Using MACE-MPA-0 in MACE, the share of Ti replaced by Zr was adjusted from run to run to bring the longitudinal speed of sound of HfTi3NbN5 (Imm2) to 7.23 km/s, within 0.02 km/s. The available settings are limited to 0, 33.3, 66.7 and 100 %.

The first run, at 0 %, gives 7.40 km/s. The first run used a setting at one end of the available range, and its value was too high. Only settings on one side therefore remain, and the next is 66.7 %, which gives 7.08 km/s.

The last two runs, joined by a straight line, point to about 35 %. Taking the nearest available setting, 33.3 %, gives 7.24 km/s. This is within the tolerance of the target, so the search ends here.